### Finding the share of Sr replaced by Pb that gives SrLiN (P4_2/mmc) a wanted density

This section searches for the share of Sr replaced by Pb that brings the density of SrLiN (P4_2/mmc) to 6.3 g/cm³, within 0.2 g/cm³. All runs use PET-OMat-S in UPET 0.3.1. The calculations are possible at 0, 25, 50, 75 and 100 % and at no other setting.

We begin with a run at 50 %, which gives 5.2 g/cm³. The value lies below the target. Since a single run does not tell us the direction, we try 25 % next and obtain 4.3 g/cm³. The last two runs suggest, by a straight line, that the target lies at about 81 %. We therefore run at 75 %, the closest available choice, and get 6.2 g/cm³. Since the value is within the tolerance, the search ends.